## InNi2Sb (Pmn2_1): finding the right strain along [100] under uniaxial stress for a target mean nearest-neighbour distance

So for InNi2Sb (Pmn2_1), we're looking for the strain along [100] under uniaxial stress where the mean nearest-neighbour distance comes out at 2.579 Å, within 0.001 Å. The runs are PBE, done in VASP 6.6.1. We can't pick any setting we like. We can run at -1, 0, +1 and +2 %, and only there.

At 0 %, the result is 2.564 Å. That's our starting point. The last value was too low. We know stretching a crystal usually moves its atoms apart. That tells us the side to search. +1 % is next, and it gives 2.569 Å. Still short of the target. We go further, to +2 %. There it's 2.580 Å. That is inside the tolerance. We end the search after three runs. For exactly 2.579 Å, interpolation between the runs gives about +1.91 %.